### Finding a crystal with a given formation energy among crystals that contain manganese

Below, 12 crystals that contain manganese are examined one at a time until one has a formation energy within 0.090 eV/atom of -2.328 eV/atom. Each formation energy is calculated with PBEsol in GPAW.

The mean atomic mass of each candidate is already known and is listed below.

```
candidate              mean atomic mass (u)
Ti2MnAl2FePt2 (P-4m2)                 81.33
Mn3GaCo3Ge (P4mm)                     60.50
MnAlFe2 (Heusler)                     48.40
MnIn2AgSeS3 (Cm)                      70.95
MnNi9Pt2 (P-3m1)                      81.11
Ti2MnFeO6 (R3)                        30.25
Ti2MnNiO6 (R3)                        30.54
SrMnO3 (I4/mcm)                       38.11
MnCdO3 (I4/mcm)                       43.07
MnB (Pnma)                            32.87
MnPbO3 (R3c)                          62.03
VMnO3 (R32)                           30.78
```

Among crystals that contain manganese, a higher mean atomic mass has mostly gone with a higher formation energy in earlier results. We use this to pick the next candidate.

For the first candidate, Ti2MnAl2FePt2, the formation energy comes out as -0.721 eV/atom. Since the result exceeds the target, the next choice is MnAlFe2, whose mean atomic mass of 48.40 u is lower. It yields -0.202 eV/atom. MnAlFe2 moves the result away from the target, against what its mean atomic mass would suggest. The search continues with this in mind. Since the result exceeds the target, the next choice is Ti2MnFeO6, whose mean atomic mass of 30.25 u is lower. It yields -2.267 eV/atom. So this is the crystal that was looked for, and no further candidates need to be checked.